# Picking one of the sulfur-doped crystals by its change in volume per atom

In this example we search among 12 sulfur-doped crystals. The goal is a change in volume per atom of 5.39 %, within 0.30 %. We run PBEsol calculations in Quantum ESPRESSO, one candidate after another.

For each candidate, the distance to the site's neighbours has been calculated before. These values are collected below.

| candidate | crystal structure | defect | mean distance to neighbours (Å) |
|---|---|---|---|
| Hf5C2N3 | R-3m | S-doped, cell of 30 atoms | 2.476 |
| YB2 | P6/mmm | S-doped, cell of 24 atoms | 2.097 |
| Y2Sc2AlN5 | R3m | S-doped, cell of 30 atoms | 2.538 |
| Pb6Te5Se | P2/m | S-doped, cell of 24 atoms | 3.075 |
| Y2PCl3 | P4/mmm | S-doped, cell of 24 atoms | 2.769 |
| ZnSiN2 | P3m1 | S-doped, cell of 36 atoms | 2.082 |
| PbF2 | fluorite | S-doped, cell of 24 atoms | 2.697 |
| KBe2BO3F2 | R32 | S-doped, cell of 36 atoms | 2.077 |
| AlIn2Sb2As | P3m1 | S-doped, cell of 24 atoms | 2.600 |
| Ge3N4 | P6_3/m | S-doped, cell of 28 atoms | 2.251 |
| NaAgCl2 | P4/mmm | S-doped, cell of 32 atoms | 2.574 |
| Re2C | P6_3/mmc | S-doped, cell of 24 atoms | 2.255 |

We can use earlier results for sulfur-doped crystals. In these, a larger distance to the site's neighbours usually comes with a smaller change in volume per atom. So the distance to the site's neighbours helps us choose. First we calculate S-doped YB2. The result is 1.28 %. The target is higher than this. We move to a crystal with a smaller distance to the site's neighbours. That is S-doped KBe2BO3F2, at 2.077 Å. The result is 5.28 %. This is the crystal we were looking for. The search stops here.